Searching crystals that contain tin for a given density

Here we have 14 crystals that contain tin, and we want the one whose density is 5.01 g/cm³, within 0.20 g/cm³. We'll compute density candidate by candidate with PBEsol in Quantum ESPRESSO. The table below gives the mean atomic mass for all candidates, known in advance.

```
candidate     structure  mean atomic mass (u)
SnPbSO2            I4mm                 77.99
SiGe2SnO8            P1                 35.00
Mg2Zn2SiSnO8       Imm2                 32.44
PtSnO4             P2/m                 62.96
TiWSn4             Fdd2                117.76
Si14GeSn          P-42m                 36.53
CsRbSn2Cl6       P4/mmm                 66.85
Ge2SnTe3           Immm                107.80
Ti2SiSn           P-6m2                 60.63
Mg2GeSnS6            R3                 43.23
Zr3GaMo3Sn           R3                 93.74
Cu2SnTe3           Imm2                104.77
HfSn3O8            Pmmm                 55.22
Nb4NiSn          P4/mcc                 91.50
```

Here's a helpful pattern: among crystals that contain tin, the mean atomic mass and the density tend to rise together. A higher mean atomic mass mostly means a higher density. We start with PtSnO4, and its density comes out at 9.14 g/cm³. Since the result is above the target, we pick Mg2Zn2SiSnO8 with its lower mean atomic mass of 32.44 u. That gives 5.10 g/cm³. So this is the crystal we were looking for.